Worked example: choosing from crystals of space group P4_2nm that contain oxygen by maximum atomic spin moment

Here we search 13 crystals of space group P4_2nm that contain oxygen for a maximum atomic spin moment of 4.21 μB, allowing 0.10 μB either way. Every calculation is a PBE+U run in VASP 6.6.1, made for one candidate before moving on.

We begin with the volume per atom of each candidate, known from previous calculations and set out below.

```
candidate	volume per atom (Å³)
CrFeTeO6	11.1
NbVInO6	11.9
VMnFeO6	10.2
CrCoSbO6	10.7
VMnInO6	11.0
V2SbO6	11.1
MnCrBiO6	11.5
VCoTeO6	11.0
MnCrSnO6	10.8
VCrFeO6	10.2
VCoBiO6	11.6
CrMoBiO6	12.7
TiCoSbO6	11.0
```

We are guided by earlier results for crystals of space group P4_2nm that contain oxygen: within this group, a larger volume per atom mostly goes with a smaller maximum atomic spin moment.

The first candidate is VCoTeO6, whose maximum atomic spin moment comes out at 2.71 μB. Too low, so a smaller volume per atom is wanted. We take VMnFeO6 (10.2 Å³), which yields 4.27 μB. So this is the crystal we were seeking, and no further candidates need be examined.